**Target volume per atom for AlSb (zinc blende): a search over strain along [110] under uniaxial stress**

At which strain along [110] under uniaxial stress does the volume per atom of AlSb (zinc blende) reach 29.55 Å³, within 0.04 Å³? I answer this with MACE-MPA-0 calculations in MACE 0.3.16. I can run calculations only at the following settings: -3, -1.5, 0, +1.5 and +3 %.

My first run is at 0 %. It gives 29.91 Å³. My current result is too high, and stretching a crystal usually gives it more volume. I therefore chose -3 % and obtained 29.53 Å³. That meets the target: at -3 %, the value is 29.53 Å³, after two runs.